**Which strain along [010] under uniaxial stress gives the wanted band gap for ZrPtS4 (P2/m)**

The band gap of ZrPtS4 (P2/m) should come to 0.504 eV, within 0.006 eV. The question is which strain along [010] under uniaxial stress achieves this. Runs with LDA in SIESTA are used to find out. The structures used here come from an earlier relaxation with PBE+D3(BJ). The search is limited to -2, -1, 0, +1 and +2 %. Runs cannot be made at any other setting.

First run: at 0 %, the value is 0.460 eV. The result lies below the target. A second setting is needed to see the trend. At -1 %, the value is 0.486 eV. The last two runs define a straight line. It meets the target near -1.7 %. The run is made at -2 %, the nearest setting, and gives 0.507 eV. That is close enough to 0.504 eV. No further runs are needed.